### Finding the biaxial strain in the (0001) plane at which HfRhGe (P-62m) reaches a set volume per atom

The aim is the biaxial strain in the (0001) plane at which the volume per atom of HfRhGe (P-62m) comes to 16.47 Å³, within 0.02 Å³. The runs use r2SCAN in VASP. The accessible settings are limited to 0, +0.75, +1.5 and +2.25 %.

A first calculation at 0 % returns 16.25 Å³. So far the result is too low. Because stretching a crystal usually gives it more volume, the search moves to +1.5 %. The result there is 16.44 Å³. That moved toward the target but fell short, so the search continues to +2.25 %, which gives 16.52 Å³. No setting meets the tolerance. The results for +1.5 % and +2.25 % bracket the target of 16.47 Å³, but neither lies within tolerance. The closest is +1.5 %, at 16.44 Å³. A straight line between the two results reaches 16.47 Å³ at about +1.78 %.

For reference, the full set of runs follows in chronological order.

| strain (%) | volume per atom (Å³) |
|---|---|
| 0 | 16.25 |
| 1.5 | 16.44 |
| 2.25 | 16.52 |